Minimum direct gap among crystals of space group Cmc2_1

Using PBEsol in VASP, the minimum direct gap of 13 crystals of space group Cmc2_1 is calculated one candidate at a time until one lies within 0.1 eV of 2.3 eV. The following table gives each candidate with its formation energy, taken from earlier calculations.

```
candidate	formation energy (eV/atom)
Mg3Sn2O7	-2.25
Zn2CdS3	-0.75
In4CO4	-0.93
K2SiO3	-2.39
Ag2GeS3	-0.23
Si2P2O	-0.81
Sc2HfO5	-3.66
Sc2AlN3	-1.72
Ba2PbP2	-0.77
Cs2Se3	-0.84
MgGeO2	-1.81
BaCa2P2	-1.10
Rb2Se3	-0.80
```

For crystals of space group Cmc2_1, earlier results indicate that the minimum direct gap is mostly smaller where the formation energy is higher. The choice of candidates follows this.

1. The first candidate is Sc2HfO5, with a minimum direct gap of 4.7 eV.
2. Above the target, the search moves to a higher formation energy and takes MgGeO2 (-1.81 eV/atom). This gives 2.4 eV.

With a result inside the tolerance, this is the crystal sought, found after two runs.